The task: find, among 8 films that contain cadmium, one with a band gap of 0.596 eV, to within 0.070 eV. Each candidate is calculated separately with PBEsol in VASP 6.6.1.

From earlier calculations, the mean nearest-neighbour distance of each candidate is known:

```
candidate         crystal structure                    film  mean nearest-neighbour distance (Å)
SrCd(110)                 CsCl type                  11.2 Å                                3.324
SrCd2Sb2(10-11)                   –  7 Å, Sr at the surface                                2.932
CdAuSn2(10-10)                P-3m1                  15.6 Å                                2.794
TaVCdO6(010)                     Cm                   7.4 Å                                1.827
CdO(001)                  rock salt                   9.4 Å                                2.348
Al2Cd(100)                     Immm                   7.2 Å                                2.769
Zn2Cd2S3O(11-20)                  –   8 Å, O at the surface                                2.154
CdSnP2(11-20)                   R3m                   8.3 Å                                2.478
```

Among films that contain cadmium, earlier results link mean nearest-neighbour distance and band gap: those with a larger mean nearest-neighbour distance mostly have a smaller band gap. This helps us pick. The search begins with Zn2Cd2S3O(11-20), which gives 1.785 eV. This is too high. So the next crystal should have a larger mean nearest-neighbour distance. We take Al2Cd(100), with mean nearest-neighbour distance 2.769 Å. It gives 0.000 eV. A straight line through the last two results reaches the target at a mean nearest-neighbour distance near 2.564 Å. The closest candidate still left is CdSnP2(11-20) (2.478 Å), which gives 0.562 eV. So the search ends with this crystal, close enough to 0.596 eV.